Search over biaxial strain in the (0001) plane for the volume per atom of MgZn5O6 (P3m1)

Goal: find the biaxial strain in the (0001) plane at which MgZn5O6 (P3m1) has a volume per atom of 11.984 Å³, within 0.020 Å³. We use PBEsol calculations in VASP 6.6.1. Values are available at -1, 0, +1 and +2 %. Other settings have no entries.

The search begins at 0 %, with a result of 11.860 Å³. The value so far is too low. Since stretching a crystal usually gives it more volume, the next run uses +1 %. It gives 11.971 Å³. This is within the tolerance. The search ends here.